For HfN (rock salt), the surface energy depends on the thickness of a film with (110) faces. The aim is to find the setting that gives 2.687 J/m² within a tolerance of 0.002 J/m², and PBE calculations in GPAW are used for this. The settings at which a calculation may be performed are restricted to 4.8, 6.4, 8 and 9.6 Å.

The search is begun at 4.8 Å, where 2.742 J/m² is found.

The first run was made at the extreme setting, and the value obtained is too high. Only settings on one side remain, so 6.4 Å is taken next. It gives 2.691 J/m².

The target has been approached but not reached. Continuing in the same direction, 8 Å is chosen, and 2.687 J/m² is obtained.

The result agrees with the target within the tolerance, so the search is stopped after three runs.

For reference, every run is summarized below in the order of execution.

| thickness (Å) | surface energy (J/m²) |
|---|---|
| 4.8 | 2.742 |
| 6.4 | 2.691 |
| 8 | 2.687 |